Here 10 crystals that contain bromine are searched for an electronic permittivity of 2.89, within 0.09, with one candidate at a time calculated by r2SCAN in the unnamed code. The band gap of each candidate is known from earlier calculations and is listed below.

```
candidate     structure  band gap (eV)
Cs2IBr             R-3m          4.461
Ag2BrCl          P4/mmm          1.179
Cs2BrCl          P4/mmm          5.434
RbBrO3              R3m          4.393
Ba2IBrF2           P4mm          4.899
Ag4Br3Cl          Pm-3m          1.213
Cs3Bi2Br9         P-3m1          2.878
In2Ag2IBr2Cl       P4mm          1.422
Li2BrCl          P4/mmm          6.446
Li2BrCl            P3m1          5.806
```

Earlier results for crystals that contain bromine show that those with a larger band gap mostly have a lower electronic permittivity, which guides the choice among these candidates.

First comes Li2BrCl (P3m1), with an electronic permittivity of 2.53. With the result below the target, Ba2IBrF2 is chosen for its smaller band gap of 4.899 eV. It gives 3.23. On a straight line through the two latest results, the target lies near a band gap of 5.340 eV. Among the remaining candidates, Cs2BrCl (5.434 eV) is closest and yields 2.78. Taken together, the results so far and the rule guiding the search place the sought crystal at a band gap between 4.899 eV and 5.434 eV. None of the candidates not yet computed falls in that range, so the search closes after three runs without a match. The nearest value came from Cs2BrCl, at 2.78.